# Finding the biaxial strain in the (100) plane that gives Sr2CuBr2O2 (I4/mmm) the wanted in-plane stress

I looked for the biaxial strain in the (100) plane that brings the in-plane stress of Sr2CuBr2O2 (I4/mmm) to −1.1 GPa, within 0.2 GPa, using PBE+D4 in CP2K 2026.2. For reference, the setup only allows runs at -2.4, -1.2, +1.2 and +2.4 %.

First run: +1.2 %, giving 0.9 GPa.

The current value is too high, and more stretching needs more tensile stress. That makes −2.4 % the sensible next step. It gave −2.1 GPa.

Drawing a straight line through the last two results puts the target at roughly −1.2 %. The closest available setting, −1.2 %, gives −1.0 GPa.

So the answer is −1.2 %, where the value comes out at −1.0 GPa (−1.1 GPa wanted), after three runs.